This example searches among 13 crystals of four elements. The goal is a volume per atom of 10.72 Å³, within 0.70 Å³. Each run calculates one candidate with PBEsol in VASP.

Each candidate comes with a known mean atomic mass, shown in the table.

```
candidate    structure  mean atomic mass (u)
CdPb3Se3S          R3m                 125.4
TiNbAsC            R3m                  56.9
Cu2HgGeTe4         I-4                 113.8
ZnCd3TeSe3        Amm2                  95.9
HfV2WO8           Pmmm                  49.4
MgZnCd2S4           Cm                  55.3
Li2BiAsO6         P4/m                  39.4
Ba2LiPtAs2       P-6m2                 104.4
ZnCu2GeS4         Aem2                  49.2
Ba2Mg4PbSb3      P-4m2                  94.4
Mg3CdSe2S2          Cm                  50.9
TaVCO            P-6m2                  65.0
Ba2HfNbO6       P4/mmm                  64.2
```

For crystals of four elements, earlier results link the two properties: a higher mean atomic mass mostly comes with a larger volume per atom. This tells us which candidate to try.

1. For MgZnCd2S4, the first candidate, we get 22.78 Å³.
2. The value is above the target. The next candidate should have a lower mean atomic mass. We take ZnCu2GeS4, whose mean atomic mass is 49.2 u. The result is 18.23 Å³.
3. Too high. We move to a lower mean atomic mass and choose Li2BiAsO6 (39.4 u). This gives 11.09 Å³.

This crystal is the one we were looking for.